Finding a crystal with a wanted maximum zone-centre phonon frequency without LO shift among crystals that contain aluminium

Using UPET 0.3.1 with PET-OMat-S, the maximum zone-centre phonon frequency without LO shift is calculated for one candidate at a time, to find which of 10 crystals that contain aluminium has a value of 333 cm⁻¹, within 20 cm⁻¹.

Earlier calculations give the volume per atom for every candidate, as shown in the following table.

```
candidate,structure,volume per atom (Å³)
ZrAlInC,P-6m2,17.019
AlIn2As3,I-4m2,27.426
Al4Sb3As,P3m1,28.508
Al8Sb3As5,Cm,25.950
MgAl4CoO8,F-43m,9.757
AlIn7Sb2N6,Pm,20.131
AlIn3As4,P-43m,27.962
AlGaBN3,P3m1,9.482
Al2GaIn2P5,C2,22.869
GaAlN2,R3m,11.195
```

Earlier results for crystals that contain aluminium show that those with a larger volume per atom mostly have a lower value of the maximum zone-centre phonon frequency without LO shift. This was used to guide the choice of candidates.

For the first candidate, Al8Sb3As5, the calculated maximum zone-centre phonon frequency without LO shift is 360 cm⁻¹. Since the result is above the target, a crystal with a larger volume per atom is chosen next. This is AlIn2As3, whose volume per atom is 27.426 Å³, and it gives 332 cm⁻¹. This result is close enough to the target of 333 cm⁻¹, so the search ends with this crystal after two runs.